## What biaxial strain in the (010) plane gives CaCl2 (Pnnm) the strain normal to the plane we are after

The aim was a strain normal to the plane of 1.61 % for CaCl2 (Pnnm), within 0.30 %, by adjusting the biaxial strain in the (010) plane. All runs were PET-OMAD-S calculations in UPET 0.3.1. We can run at -2.4, -1.2, +1.2 and +2.4 %, but not at anything in between or beyond those.

The first run, at +1.2 %, gave -2.04 %. Because a crystal that is stretched in a plane usually gets thinner across it, a value that is too low tells you which side of the range to search. I therefore went to -2.4 % and got 2.14 %. Since the target falls between what -2.4 % and +1.2 % gave, I did a run at -1.2 %, which lies between the two, and got 1.49 %. So -1.2 % does the job, giving 1.49 % against the target of 1.61 %, and it took three runs.